Calculations with PBE in the unnamed plane-wave code are used to find, among 11 crystals that contain titanium, one whose density is 6.156 g/cm³ within 0.200 g/cm³. Candidates are taken one at a time. The mean atomic mass of each candidate is already known and is listed below.

| candidate | structure | mean atomic mass (u) |
|---|---|---|
| TiTaSi2Ge2 | F222 | 71.71 |
| TiNbO4 | I-4m2 | 34.13 |
| TiTaAg2 | P2/m | 111.14 |
| TiNbAlC | P6_3mc | 44.94 |
| HfTiSi4 | C2/m | 56.45 |
| ZrTiO4 | Pmmn | 33.85 |
| TiCo6Si3Sn3 | P3m1 | 64.76 |
| TiPt2Si | Pmc2_1 | 116.53 |
| TiAlRh2 | P4/mmm | 70.17 |
| Zr2HfTiSe8 | P-4m2 | 86.71 |
| ZrTiO4 | Pmma | 33.85 |

The choice is guided by earlier results for crystals that contain titanium: within that group, those with a higher mean atomic mass mostly show a higher density.

The first calculation, for TiPt2Si, yields 12.465 g/cm³.

The value is too high. A crystal with a lower mean atomic mass is taken next, TiNbAlC (44.94 u), and gives 5.228 g/cm³.

A linear estimate based on the last two results puts the required mean atomic mass at about 54.12 u. The nearest candidate left is HfTiSi4, with 56.45 u, and the calculation gives 6.084 g/cm³.

This crystal matches the target within the tolerance and is the one sought.